The goal is a density of 10.584 g/cm³ for ZrHfN2 (P4/mmm), within 0.030 g/cm³. We look for the biaxial strain in the (001) plane that gives it. The runs use r2SCAN in VASP. There are runs at -0.8, 0, +0.8 and +1.6 %. Those are the only settings we can use.

First try: 0 %. That gives 10.498 g/cm³.

Right now we are too low. From physics, stretching a crystal usually lowers its density. So the next run should use -0.8 %. That run gives 10.631 g/cm³. The target 10.584 g/cm³ is between two neighbouring settings, -0.8 % and 0 %. Each result is outside the tolerance. The closer of the two is -0.8 %, which gives 10.631 g/cm³. If we connect the two results with a straight line, it reaches the target at about -0.52 %.